## Determination of the biaxial strain in the (11-20) plane that yields a target volume per atom in Zn2SiSnO6 (R3)

This study seeks the biaxial strain in the (11-20) plane that brings the volume per atom of Zn2SiSnO6 (R3) to 10.40 Å³, within 0.02 Å³, by means of PBEsol calculations with SIESTA. The available runs are restricted to settings of 0, +1.2, +2.4 and +3.6 %.

The first run, at 0 %, gives 9.97 Å³.

The current value is too low. As stretching a crystal usually gives it more volume, the appropriate next setting is +2.4 %, for which the calculation returned 10.25 Å³.

A linear estimate based on the last two runs places the target near +3.7 %. The closest available setting is +3.6 %, which yields 10.39 Å³.

The result agrees with the target of 10.40 Å³ within the tolerance, which concludes the search.

The runs described above are listed below in the order in which they were carried out.

| strain (%) | volume per atom (Å³) |
|---|---|
| 0 | 9.97 |
| 2.4 | 10.25 |
| 3.6 | 10.39 |